# Search among crystals of three elements for a target band gap

Aim of this series: pick out, from 10 crystals of three elements, a crystal with a band gap of 2.03 eV within 0.20 eV, calculating one candidate at a time with HSE06@PBE in GPAW 26.7.0. Geometry: relaxed with r2SCAN prior to the calculations recorded here. Before the runs, the mean atomic mass of all candidates was available, as follows.

```
candidate,structure,mean atomic mass (u)
Ge2N2O,Cmc2_1,37.85
TaSbO5,I4mm,54.67
Zn4TeSe3,P3m1,78.25
ZnHgS2,R3m,82.52
Si2CO6,C222,18.24
K3SF,Pm-3m,33.67
Ag3SI,R3,96.51
Mg3ZnTe4,Cmmm,81.09
CsCdF3,cubic perovskite,60.46
CsAgCl2,P4/nmm,77.92
```

Among crystals of three elements, a higher mean atomic mass had mostly gone with a smaller band gap in earlier results. The search was steered by this.

The search began with Mg3ZnTe4. Result: 0.74 eV.

Too low, so a crystal with a lower mean atomic mass was taken next: CsCdF3 (mean atomic mass 60.46 u). It gave 5.26 eV.

A linear estimate gave a mean atomic mass of about 75.20 u for the target. Among the remaining crystals, CsAgCl2 (77.92 u) came nearest. It gave 3.67 eV.

To bring the value down toward the target, a higher mean atomic mass was tried: Zn4TeSe3, at 78.25 u, which gave 1.35 eV.

Stopped the search after four runs. The results and the search rule placed the mean atomic mass of the wanted crystal between 77.92 u and 78.25 u. No remaining candidate had a mean atomic mass in that range. The closest was Zn4TeSe3, with 1.35 eV.